Finding the thickness of a film with (0001) faces that gives Al2O3 (R-3c) a chosen band gap

The band gap of Al2O3 (R-3c) is to be brought to 4.870 eV, within 0.020 eV, by choosing the thickness of a film with (0001) faces. PBEsol calculations in GPAW are used. Calculations are available only at 4.3, 8.7, 13 and 17.4 Å.

The first run, at 17.4 Å, gives 4.949 eV.

A result that is too high at an extreme setting leaves settings on one side only. The search therefore continued with 8.7 Å. This run gave 4.856 eV.

The value is within the tolerance of the target, so the search stopped.